## Films with (11-20) faces that contain antimony: selection by surface energy

Sought: a crystal, out of 11 films with (11-20) faces that contain antimony, whose surface energy is within 0.01 J/m² of 0.40 J/m². Method: PBEsol. Program: GPAW. One candidate per run.

The mean nearest-neighbour distance of each candidate, known from earlier calculations, is listed below.

\begin{tabular}{lrrr}
\hline
candidate & crystal structure & film & mean nearest-neighbour distance (Å) \\
\hline
AlInSbAs(11-20) & P3m1 & 4.3 Å & 2.5108 \\
AlB2Sb2As(11-20) & P3m1 & 5.7 Å & 2.2048 \\
ZnAlSbTe(11-20) & R3m & 6.5 Å & 2.6123 \\
GaAlSb2(11-20) & R3m & 6.5 Å & 2.6510 \\
Ga3SbAs2(11-20) & P3m1 & 4.1 Å & 2.4512 \\
GaBSbAs(11-20) & R3m & 3.8 Å & 2.1572 \\
Ga2SbAs(11-20) & R3m & 6.3 Å & 2.5075 \\
AlIn2Sb2As(11-20) & P3m1 & 8.9 Å & 2.6288 \\
InAuSb2(11-20) & P3m1 & 4.3 Å & 2.6615 \\
BiSb(11-20) & R3m & 6.7 Å & 2.8562 \\
AlInSbP(11-20) & P3m1 & 6.4 Å & 2.4630 \\
\hline
\end{tabular}

For films with (11-20) faces that contain antimony, earlier results indicate that the surface energy is mostly lower when the mean nearest-neighbour distance is larger. This is used to select candidates.

Run 1: Ga3SbAs2(11-20), surface energy 0.49 J/m². Since the result exceeds the target, the search turns to AlInSbAs(11-20), whose mean nearest-neighbour distance is larger, at 2.5108 Å. Its result is 0.47 J/m². From the last two results, a linear estimate places the target at a mean nearest-neighbour distance of about 2.7194 Å. The candidate nearest to this is InAuSb2(11-20), with a mean nearest-neighbour distance of 2.6615 Å. It gives 0.40 J/m². The target of 0.40 J/m² is met by InAuSb2(11-20), at 0.40 J/m². Total: three runs.